Tuning the transverse strain of MnN2O6 (Pa-3) by strain along [111] under uniaxial stress

At what strain along [111] under uniaxial stress is the transverse strain of MnN2O6 (Pa-3) equal to 0.3 %, within 0.1 %? PBEsol calculations in VASP give the answer. Calculations can be done at -2, -1, +1 and +2 % and at no other setting.

At -2 % the result is 0.6 %. The current value is too high. It is known that a crystal that is stretched in one direction usually shrinks across it. This points to +1 %, and the run there gives -0.3 %. A straight line through the two latest runs points to about -1.0 %. The run at -1 %, closest to it, gives 0.3 %. Close enough to the target. Search finished after three runs.

Below are the runs in sequence, as described above.

```
strain (%)  transverse strain (%)
-2                            0.6
1                            -0.3
-1                            0.3
```